Among 9 crystals of space group R3m that contain sulfur, we seek one with a minimum direct gap of 0.858 eV (within 0.060 eV). Candidates are calculated singly, with rVV10 in the unnamed code, until one meets this.

For each candidate, the volume per atom is already known from previous calculations. These values are collected below.

| candidate | volume per atom (Å³) |
|---|---|
| ScGeSbS4 | 23.021 |
| MoSeS | 19.811 |
| CSO | 20.202 |
| ScInGeS4 | 22.672 |
| Ge4PbTe4S | 29.065 |
| GeBiSbS4 | 24.639 |
| Sc2GeS4 | 22.172 |
| GeSb2S4 | 24.292 |
| WS2 | 18.570 |

Earlier results for crystals of space group R3m that contain sulfur show that those with a larger volume per atom mostly have a smaller minimum direct gap. This guides the choice of the next candidate.

The search begins with MoSeS, for which the calculation gives 1.480 eV.

That is too high, so the next candidate is a crystal with a larger volume per atom: Sc2GeS4, whose volume per atom is 22.172 Å³. It gives 0.835 eV.

The result fits the target, so this is the crystal in question. In all, two runs were made.